For La2V2O9 (C2/m), the aim is to find the pressure at which the density becomes 5.092 g/cm³, within 0.020 g/cm³. This was done with PBE, using SIESTA. I should say that runs are possible at 0, 2.5, 5, 7.5 and 10 GPa and at nothing in between.

The first run, at 0 GPa, gave 4.906 g/cm³. Up to now the value is too low. It is known that pressure raises the density. Following that, the search moves on to 2.5 GPa, where the result is 5.003 g/cm³. Drawing a straight line through the last two results puts the target at roughly 4.8 GPa. The closest setting I could use was 5 GPa, and it gave 5.096 g/cm³. That meets the target within the tolerance, so there was no need to go further. In all, the search used three runs.

The runs described so far are listed below in the order they were made.

```
pressure (GPa)  density (g/cm³)
0                         4.906
2.5                       5.003
5                         5.096
```